## Finding the biaxial strain in the (001) plane that gives TiWTe8 (P422) a chosen mean nearest-neighbour distance

We want the mean nearest-neighbour distance of TiWTe8 (P422) to come to 2.8152 Å, give or take 0.0010 Å, by changing the biaxial strain in the (001) plane. Each run is a calculation with PBEsol in GPAW. Only the following settings are available for runs: -2.4, -1.2, 0, +1.2 and +2.4 %.

We begin at 0 % and obtain 2.8108 Å. Our current result is too low. We know that stretching a crystal usually moves its atoms apart, and this tells us to move to +2.4 %. There the value is 2.8192 Å. The linear estimate from the last two runs is about +1.3 %. The nearest setting we can use is +1.2 %, and it yields 2.8153 Å. That is within the tolerance, and the search is complete.

The following table gathers each run mentioned above, arranged in the order in which it was made.

```json
[
  {"strain (%)": 0, "mean nearest-neighbour distance (Å)": 2.8108},
  {"strain (%)": 2.4, "mean nearest-neighbour distance (Å)": 2.8192},
  {"strain (%)": 1.2, "mean nearest-neighbour distance (Å)": 2.8153}
]
```